For ZnSiN2 (R3m), the thickness of a film with (11-20) faces giving a mean nearest-neighbour distance of 1.7363 Å within 0.0009 Å is sought through PET-MAD-S 1.6 calculations in UPET 0.3.1. We considered exclusively the values 4.6, 6.2, 7.7 and 9.2 Å.

Starting from 9.2 Å, the result is 1.7531 Å. An initial calculation at the limit of the range gave a value above the target. Only settings in one direction are therefore left, and 6.2 Å follows with 1.7409 Å. The last step went the right way but not far enough, so 4.6 Å is next. It gives 1.7361 Å. This value is within the tolerance, and the search stops here after three runs.